Strain along [010] under uniaxial stress required for a given mean nearest-neighbour distance of TaNb3As2P2 (Cm)

At which strain along [010] under uniaxial stress does the mean nearest-neighbour distance of TaNb3As2P2 (Cm) come to 2.5559 Å, within 0.0005 Å? Calculations with PBE, performed in CP2K, are used to answer this. Calculations are available only at the following settings: -2.4, -1.6, -0.8 and 0 %.

The starting point is 0 %. The result there is 2.5655 Å. With the result too high, the next setting is chosen on the side indicated by physics: stretching a crystal usually moves its atoms apart. The run at -0.8 % returns 2.5631 Å. The last step went in the right direction but not far enough. The next run, at -1.6 %, gives 2.5597 Å. Drawing a straight line through the two most recent results gives an estimate of about -2.49 %. At -2.4 %, the nearest setting available, the value is 2.5559 Å. The result is close enough to the target, and the search stops after four runs.

The runs described above are listed below in the order in which they were made.

```
strain (%)	mean nearest-neighbour distance (Å)
0	2.5655
-0.8	2.5631
-1.6	2.5597
-2.4	2.5559
```